## Search over biaxial strain in the (0001) plane for a wanted mean nearest-neighbour distance of AlGe2SbSe5 (P3m1)

Using VASP with rev-vdW-DF2, the search determines the biaxial strain in the (0001) plane at which the mean nearest-neighbour distance of AlGe2SbSe5 (P3m1) equals 2.7294 Å, within a tolerance of 0.0020 Å. Calculations are limited to a fixed set of settings, namely -1.6, -0.8, 0, +0.8 and +1.6 %.

The initial run is made at -1.6 % and returns 2.6946 Å.

The value obtained so far is too low. Because stretching a crystal usually moves its atoms apart, the search moves to -0.8 %, which gives 2.7034 Å.

Following a straight line through the previous two runs, the target should lie near +1.56 %. The nearest setting that can be used is +1.6 %, and it yields 2.7299 Å.

The result is within the tolerance, so the workflow accepts it and stops the search.